For ZnS (zinc blende), I searched for the uniaxial strain along z that gives a shortest interatomic distance of 2.305 Å within 0.002 Å, using calculations with LDA in the unnamed plane-wave code. Runs were possible only at -3, -2.5, -2, -1.5, -1, -0.5, 0, +1, +1.5, +2 and +3 %, so I had to choose from these values.

For a starting point I chose -3 %. This gave 2.271 Å.

The value so far was too low. Since stretching a crystal usually moves its atoms apart, I moved to -2.5 %, which gave 2.275 Å.

Since the change was in the right direction but too small, I continued to -2 % and got 2.278 Å.

To go further in the same direction, I ran -1 % next and obtained 2.286 Å.

A straight line through the last two runs reaches the target at about +1.38 %. The nearest setting I could use was +1.5 %, and it gave 2.305 Å.

Because this result is within the tolerance of the target, I did not need any further runs.